The question addressed here is at which biaxial strain in the (100) plane the minimum direct gap of BiI (C2/m) reaches 0.437 eV, within 0.010 eV, and it is answered by optB88-vdW calculations in SIESTA. The calculations start from crystal structures that had already been relaxed with PBE+D3(BJ). Calculations are available only at 0, +0.8, +1.6 and +2.4 %, so the answer can be given only in terms of these settings.

Starting at 0 %, the first run returns 0.623 eV. With the first run at one end of the range producing a value that was too high, only settings lying on one side were left to examine. Of these, +1.6 % came next, and the result was 0.436 eV. Since this agrees with the target of 0.437 eV within the tolerance, no further runs are needed. Between the runs already made, the value of exactly 0.437 eV would be reached at roughly +1.591 %, according to an interpolation.